## Finding the share of In replaced by Al at which GaIn2As3 (Cc) reaches a given lattice parameter a

We want to find the share of In replaced by Al that brings the lattice parameter a of GaIn2As3 (Cc) to 7.11 Å, with a tolerance of 0.02 Å, using PET-OMat-S+D3(BJ) calculations in UPET. Runs are available only at 0, 25, 50, 75 and 100 %, and no intermediate settings may be used.

The first run, at 100 %, gives 6.95 Å.

The value from the first run, made at an extreme setting, is too low. Because no setting lies further out on that side, the search must turn toward the others, and the next run, with 50 %, gives 7.12 Å.

This falls within the tolerance, and with it the search ends after two runs in all.